The question is at which strain along [11-20] under uniaxial stress the volume per atom of CaMgC2O6 (R-3) comes to 10.67 Å³, within 0.01 Å³. The runs use r2SCAN in the unnamed plane-wave code. The choice of setting is limited to -0.8, 0, +0.8 and +1.6 %.

Run 1 is at 0 %. It gives 10.64 Å³. The value so far is too low. Since stretching a crystal usually gives it more volume, the next setting is +0.8 %. It gives 10.67 Å³. This is within the tolerance. The search ends.